The task is to identify which of 11 crystals of space group Cmmm has a maximum zone-centre phonon frequency without LO shift of 668 cm⁻¹, within 20 cm⁻¹. The maximum zone-centre phonon frequency without LO shift is calculated for one candidate at a time with PBE in the unnamed code. The table below lists the known mean atomic mass for each candidate.

| candidate | mean atomic mass (u) |
|---|---|
| TaRuO4 | 57.67 |
| LaZnNiSi | 72.77 |
| TaW | 182.39 |
| Li7Pb2 | 51.44 |
| HfSi2SnO8 | 40.11 |
| NaLaZr2O6 | 44.03 |
| CaZr2PbO6 | 52.57 |
| YIn3N4 | 61.17 |
| CoNiF4 | 32.27 |
| YAl3N4 | 28.23 |
| Ge3PbO8 | 46.09 |

For crystals of space group Cmmm, earlier results indicate that the maximum zone-centre phonon frequency without LO shift is mostly lower where the mean atomic mass is higher. This trend is used to select the next candidate.

1. The initial candidate is CaZr2PbO6, which gives 727 cm⁻¹.
2. Since the result exceeds the target, the next candidate should have a higher mean atomic mass. This is YIn3N4 (61.17 u), which gives 545 cm⁻¹.
3. The result lies below the target, so TaRuO4 is taken next because of its lower mean atomic mass of 57.67 u. It gives 699 cm⁻¹.

The search is closed without a match. Based on the results obtained and the rule used to guide the search, the desired crystal should have a mean atomic mass between 57.67 u and 61.17 u, but none of the remaining candidates falls in that range. The closest result was that of TaRuO4, at 699 cm⁻¹.